# Finding a set formation energy among crystals that contain lutetium

Question: which of 17 crystals that contain lutetium has a formation energy of -0.435 eV/atom, within 0.100 eV/atom? The formation energy is calculated with PBE in VASP, one candidate at a time. For every candidate, the mean atomic mass is already known. It is listed below.

```json
[
  {"candidate": "LuYAl2O6", "structure": "P-3m1", "mean atomic mass (u)": 41},
  {"candidate": "Lu3Co2Si3", "structure": "Cmcm", "mean atomic mass (u)": 91},
  {"candidate": "Lu2ScInN4", "structure": "R3m", "mean atomic mass (u)": 71},
  {"candidate": "La2LuAlO6", "structure": "Pm", "mean atomic mass (u)": 58},
  {"candidate": "LuV4P2", "structure": "P4_2/mnm", "mean atomic mass (u)": 63},
  {"candidate": "LaLu2FeO6", "structure": "Amm2", "mean atomic mass (u)": 64},
  {"candidate": "Lu2Zn3In3", "structure": "Pmm2", "mean atomic mass (u)": 111},
  {"candidate": "Lu4Ga12Co", "structure": "Im-3m", "mean atomic mass (u)": 94},
  {"candidate": "Lu3Mn2GePb2", "structure": "Cmcm", "mean atomic mass (u)": 140},
  {"candidate": "CsLuAg8Sb4", "structure": "C2/m", "mean atomic mass (u)": 118},
  {"candidate": "Lu2Ni3B2C4", "structure": "Cmmm", "mean atomic mass (u)": 54},
  {"candidate": "KLuTaAlO6", "structure": "P4mm", "mean atomic mass (u)": 52},
  {"candidate": "Lu2MnIn8", "structure": "P4/mmm", "mean atomic mass (u)": 120},
  {"candidate": "CaLu2S4", "structure": "spinel", "mean atomic mass (u)": 74},
  {"candidate": "SrLuAl4Ge4", "structure": "P2/m", "mean atomic mass (u)": 66},
  {"candidate": "LuGaPb", "structure": "Imma", "mean atomic mass (u)": 151},
  {"candidate": "LuAlSn", "structure": "Imma", "mean atomic mass (u)": 107}
]
```

Trend for crystals that contain lutetium: higher mean atomic mass, mostly higher formation energy. Used to guide the search.

1. The search starts with LuAlSn. The result is -0.323 eV/atom.
2. This is too high. The next candidate is Lu3Co2Si3, whose mean atomic mass is lower, at 91 u. It gives -0.784 eV/atom.
3. Below the target. A higher mean atomic mass is needed, so Lu4Ga12Co comes next, with 94 u. Its result is -0.502 eV/atom.

This is the one that was looked for, with the target of -0.435 eV/atom met.